# Finding the biaxial strain in the (001) plane at which MoGe2 (I4/mmm) attains a chosen Fermi velocity

This section concerns the biaxial strain in the (001) plane needed for the Fermi velocity of MoGe2 (I4/mmm) to reach 3.99 ×10⁵ m/s, within a tolerance of 0.01 ×10⁵ m/s. I ran r2SCAN+rVV10 calculations in VASP at successive settings. I took the crystal structures from earlier relaxations performed with PBE. Calculations can be carried out only at the following settings: -0.5, 0, +0.5 and +1 %.

The initial calculation at +0.5 % resulted in 4.02 ×10⁵ m/s.

The result is too high, but one point cannot show the direction of change, so I added a run at 0 %. This gave 4.05 ×10⁵ m/s.

The last two runs, joined by a straight line, point to about +1.00 %. At +1 %, the closest available setting, I obtained 3.99 ×10⁵ m/s.

With this value inside the tolerance, I stopped the search after three runs in total.